A survey of crystals that contain indium for a prescribed band gap

The search covers 12 crystals that contain indium, of which one with a band gap of 1.538 eV, to within 0.030 eV, is required. Each candidate is calculated individually with HSE06@PBE in GPAW 26.7.0. Prior to these calculations, all structures were relaxed with r2SCAN+D3(BJ). Each candidate is listed below with its mean atomic mass, which does not need to be calculated.

| candidate | structure | mean atomic mass (u) |
|---|---|---|
| InB5P3N3 | Amm2 | 25.3 |
| AlGa4InSe3S3 | Cm | 62.8 |
| Ga4In4Se7S | Pm | 82.7 |
| InB3PN3 | Pmm2 | 27.5 |
| GaIn3Te4 | Pm | 115.6 |
| GaIn3Se3S | Cm | 85.4 |
| GaIn5Se4S2 | Cm | 85.3 |
| InBi2SbS6 | Cm | 84.7 |
| InTe | P-6m2 | 121.2 |
| GaIn3Se3S | Pm | 85.4 |
| GaIn3Se4 | Pm | 91.3 |
| Ga5InSe6 | Cm | 78.1 |

Previous results for crystals that contain indium indicate that the band gap is mostly smaller where the mean atomic mass is higher. This relation informs the selection.

1. The first candidate is GaIn3Se3S (Pm), for which the band gap comes out as 1.208 eV.
2. Since the value falls short of the target, the next candidate should have a lower mean atomic mass. The choice falls on AlGa4InSe3S3 (62.8 u), which gives 1.923 eV.
3. A straight line through the preceding two results meets the target at a mean atomic mass of approximately 75.0 u. The candidate closest to this is Ga5InSe6, with 78.1 u, and it yields 1.527 eV.

This crystal thus satisfies the criterion, and the search ends here.